# Effect of biaxial strain in the (110) plane on the minimum direct gap of WMoO6 (P4cc)

Target: a minimum direct gap of 0.324 eV for WMoO6 (P4cc), within 0.030 eV. Setting varied: biaxial strain in the (110) plane. Method: revPBE in SIESTA 5.4.2. Before these calculations, all structures had been relaxed with PBEsol. Values are available at -2, -1, 0, +1 and +2 %. Other settings have no entries.

At 0 %, the first run gives 0.754 eV. This is too high. One run does not show which way to go, so a second run is made at +1 %. It gives 0.479 eV.

A linear estimate from the last two runs gives about +1.6 %. We run at the nearest setting, +2 %, and get 0.305 eV. This matches the target of 0.324 eV within the tolerance. The search stops after three runs.